Finding the biaxial strain in the (0001) plane at which WMoSeS3 (P3m1) reaches a target band gap

Which biaxial strain in the (0001) plane gives WMoSeS3 (P3m1) a band gap of 0.77 eV, allowing 0.01 eV? The answer comes from calculations with PBE+D3(BJ), run in GPAW 26.7.0. Runs can only be done at -3, -1.5, 0, +1.5 and +3 %. Nothing in between is available.

A first run at 0 % gives a value of 0.74 eV.
With the value too low and no trend from one run, the next calculation at -1.5 % gives 0.77 eV.
This lies within the tolerance, and the search ends.